**Matching a wanted transverse speed of sound within a set of crystals that contain indium**

We want to find, among 11 crystals that contain indium, a crystal whose transverse speed of sound is 2.587 km/s, allowing 0.070 km/s. The transverse speed of sound is calculated for one candidate after another with SevenNet-0 in SevenNet 0.13.0. Earlier calculations give the mean nearest-neighbour distance of each candidate, as listed below.

```
candidate,structure,mean nearest-neighbour distance (Å)
MgZnIn4S8,F-43m,2.498
Zr3AlIn2,P4/mmm,3.033
ScGaIn2O6,R3,2.067
LiInSn2O6,R3,2.078
ScInN2,P4/nmm,2.264
GaIn4As4P,Imm2,2.599
AlGaInN3,P3m1,1.965
InP,zinc blende,2.580
AlGa3In2N6,P1,1.977
Sc3InO6,Pm,2.077
AlGaIn3P5,R3m,2.460
```

For crystals that contain indium, earlier results suggest that where the mean nearest-neighbour distance is larger, the transverse speed of sound is mostly lower. That points us toward the next candidate. For ScInN2, the first candidate, the transverse speed of sound is 3.787 km/s. That is too high, so we turn to a crystal with a larger mean nearest-neighbour distance: Zr3AlIn2, whose mean nearest-neighbour distance is 3.033 Å. It gives 1.699 km/s. A straight line through the last two results puts the target at a mean nearest-neighbour distance of about 2.706 Å. Of the remaining candidates, GaIn4As4P comes nearest (2.599 Å), and it gives 1.983 km/s. The value falls short, so we go to AlGaIn3P5, whose mean nearest-neighbour distance of 2.460 Å is smaller. We obtain 2.606 km/s. With this crystal the target of 2.587 km/s is met, and the search ends after four runs.